Goal: find one of 12 crystals of space group P-3m1 with a minimum direct gap of 2.048 eV, within 0.100 eV. Candidates are calculated one by one with MS2 in GPAW 26.7.0. Before these calculations, all structures had been relaxed with PBEsol.

Candidates and their known mean atomic mass:

```
candidate,mean atomic mass (u)
RbAu3Se2,139.05
AlGaCu2O4,35.97
CsAu3Se2,146.96
Sc2O3,27.58
KAu3Se2,131.32
SiGe,50.36
GaInCu2O4,46.95
Na3LiS4,25.52
Y2O3,45.16
NaLi2H3,6.65
LuGa2InO6,52.52
ScGaCu2O4,38.22
```

Earlier results for crystals of space group P-3m1 show that those with a higher mean atomic mass mostly have a smaller minimum direct gap. This guides the choice.

We start with GaInCu2O4. It gives 1.404 eV.

Below the target, so we move to a lower mean atomic mass. Na3LiS4 has 25.52 u and gives 2.030 eV.

This crystal is the match. The search took two runs.